## The maximum zone-centre phonon frequency without LO shift of TiSe2 (CdI2 type) as a function of biaxial strain in the (0001) plane

For TiSe2 (CdI2 type), we seek the biaxial strain in the (0001) plane at which the maximum zone-centre phonon frequency without LO shift comes to 316.66 cm⁻¹ within 1.00 cm⁻¹, using LDA calculations in SIESTA. Calculations are available only at -1.6, -0.8, 0, +0.8 and +1.6 %, so the answer must be chosen from these settings.

The first run, at 0 %, gives 306.81 cm⁻¹. The result lies below the target, but one run cannot tell which way the setting should move. A run at +1.6 % gives 295.01 cm⁻¹. A linear estimate places the target at about −1.34 %. At −1.6 %, the nearest available setting, the result is 316.90 cm⁻¹. With this result inside the tolerance, the search stops.